Among 9 crystals of space group P-3m1, one with a density of 5.54 g/cm³ (tolerance 0.20 g/cm³) is sought. Each candidate is calculated separately, PBEsol in VASP. Each candidate's mean atomic mass is known in advance, as follows:

```
candidate   mean atomic mass (u)
CaMg2Sb2                   66.44
Al3GaCu4O8                 33.30
ZrRuN2                     55.08
Cd3TeSe2                  103.80
Li2CrO2                    19.57
Fe2Pd                      72.70
Y2InN3                     55.78
CoRu                       80.00
BaSi2                      64.50
```

Earlier results for crystals of space group P-3m1 show that those with a higher mean atomic mass mostly have a higher density. This guides the choice of the next candidate.

CoRu is calculated first and gives 11.07 g/cm³. Above target. Next is Li2CrO2, with a lower mean atomic mass of 19.57 u: 3.65 g/cm³. A straight line through the last two results puts the target at a mean atomic mass of about 34.96 u. Nearest remaining: Al3GaCu4O8 (33.30 u), which gives 5.43 g/cm³. This crystal matches the target within the tolerance, which ends the search after three runs.